The question here is which of 12 crystals that contain tantalum has a band gap of 2.8 eV, within 0.2 eV, with the band gap calculated for one candidate at a time at the PBEsol level in CP2K 2026.2. The crystal structures used here had previously been relaxed with r2SCAN. The following table records the mean atomic mass, already known for every candidate.

```
candidate,structure,mean atomic mass (u)
YScTa2O8,P2,52.0
Ta2WMo2,Fmmm,147.5
Cs2TaNbO6,Fm-3m,63.6
LaYTa2O8,C2,59.8
La2TaNbO8,C2,56.6
Ta8W,I4/mmm,181.3
Na2TaNbO6,R3,41.6
TaNb2Al2W3,C2,121.5
TiTa2Mo2C5,I4/mmm,66.2
TaIr3,P6_3/mmc,189.4
LuTaO4,P-4m2,70.0
LuScTa2O8,P2,59.2
```

Among crystals that contain tantalum, earlier results indicate that a higher mean atomic mass mostly goes together with a smaller band gap, which served as a guide in selecting the next candidate.

The search starts with TaNb2Al2W3, for which the calculation gives 0.0 eV. The value lies below the target, which points to a candidate whose mean atomic mass is lower. For Na2TaNbO6, with 41.6 u, the result is 2.8 eV. As this result meets the target within the tolerance, this crystal is the one being looked for, and the search was complete after two runs.